Search among crystals that contain silicon for a target density

The aim is to find, among 9 crystals that contain silicon, one with a density of 5.395 g/cm³, within 0.200 g/cm³. Candidates are calculated one after the other with PBE in the unnamed plane-wave code. The candidates and their known mean atomic masses:

| candidate | mean atomic mass (u) |
|---|---|
| Pd4SiGe3 (R3) | 83.96 |
| Si2PbN4 (Cc) | 45.63 |
| DyTiSi (P4/nmm) | 79.48 |
| Mg4SiGe3N8 (P1) | 28.45 |
| Si2CO6 (C222) | 18.24 |
| NbWSi2 (Pmc2_1) | 83.23 |
| TiTaSi4 (F222) | 56.86 |
| Si9Sn (R3m) | 37.15 |
| TiSi3SnC3 (P3m1) | 35.86 |

Earlier results for crystals that contain silicon show that those with a higher mean atomic mass mostly have a higher density. This guides the choice of candidates. First, Si9Sn is calculated. Result: 2.831 g/cm³. Too low. A crystal with a higher mean atomic mass is chosen, TiTaSi4 (56.86 u), and gives 6.543 g/cm³. Linear estimate from the last two results: a mean atomic mass of about 50.76 u. The closest remaining candidate is Si2PbN4, at 45.63 u. Result: 6.255 g/cm³. Total: three runs. Expected mean atomic mass of the wanted crystal, from the data and the guiding rule: 37.15 u to 45.63 u. No untried candidate lies within these bounds, so the search closes here. The closest result was that of Si2PbN4, with 6.255 g/cm³.